To find which of 16 sheets that contain sulfur reaches an electron affinity of 3.66 eV within 0.07 eV, candidates are calculated in turn with PBEsol in Quantum ESPRESSO 7.5. The band gap of each candidate is already known from earlier calculations and is listed in the table below.

| candidate | band gap (eV) |
|---|---|
| GeSnS4 | 0.950 |
| Bi4Sb2S9 | 0.642 |
| NbRhS4 | 0.211 |
| Cu2MoS4 | 1.245 |
| SnSO4 | 4.410 |
| Pb3SO6 | 2.675 |
| RhSbS4 | 0.215 |
| BiSBr | 1.649 |
| HfS3 | 0.966 |
| SnPHS3 | 2.066 |
| HgBiSe2S | 0.687 |
| FePS3 | 0.000 |
| HgPSe2S | 1.404 |
| GaBiS3 | 1.719 |
| Zr2Hf4Se7S5 | 0.630 |
| Al3GaTe2SeS | 1.708 |

Among sheets that contain sulfur, a larger band gap has mostly gone together with a smaller electron affinity in earlier results, and the search uses this as a guide.

1. The first calculation, for HfS3, yields an electron affinity of 4.91 eV.
2. To bring the value down toward the target, we move to a larger band gap with Pb3SO6, whose band gap is 2.675 eV. Its result is 3.31 eV.
3. Joining the last two results with a straight line points to a band gap of about 2.301 eV. Among those still untried, SnPHS3 (2.066 eV) is nearest, and its result is 3.70 eV.

This crystal meets the requirement, and the search is complete after three runs.